At what share of Te replaced by As does CdHg3Te4 (P-43m) attain a lattice parameter a of 6.64 Å, to within 0.01 Å? Calculations with PBE in the unnamed code are used to answer this. Within this study, a crystal can be evaluated at 0, 6.25, 12.5 and 25 % only.

The first run, at 12.5 %, gives 6.57 Å.

As the result falls short of the target and its dependence on the setting is not yet known, a second point is taken at 25 %, which gives 6.51 Å.

Since the last change led away from the target, 6.25 %, on the other side, is tried next and gives 6.61 Å.

The last two results, joined by a straight line, point to about 0.6 %. Calculation at the nearest available setting, 0 %, returns 6.64 Å.

This value satisfies the tolerance, and the search therefore ends.